This section determines the biaxial strain in the (001) plane at which NaV4SbO12 (P-1) has a band gap of 1.608 eV, within 0.009 eV, using vdW-DF-cx in SIESTA. Before these calculations, all structures had been relaxed with PBEsol. At present, runs can be set up at 0, +1, +2 and +3 % only.

Starting at 0 %, the calculation yields 1.477 eV.

A value that is too low, from a first run at an extreme setting, leaves settings on one side only. Next in line was +2 %, which gave 1.604 eV.

That is close enough to 1.608 eV, so the search stops after two runs.